Our question is this: which biaxial strain in the (001) plane brings the mean nearest-neighbour distance of AlIn2Sb3 (I-4m2) to 2.772 Å, to within 0.001 Å? To find out, we run calculations with r2SCAN in VASP 6.6.1. The available settings are -0.5, 0, +0.5 and +1 %, and runs can only be done at these values.

The first run, at 0 %, gives 2.763 Å. Our result is too low, so we need to move the setting. We know that stretching a crystal usually moves its atoms apart. That points us to +0.5 %, which gives 2.768 Å. A linear estimate based on the last two runs points to about +0.90 %. At +1 %, the nearest available setting, the result is 2.772 Å. That is close enough to the target of 2.772 Å, so the search stops here after three runs.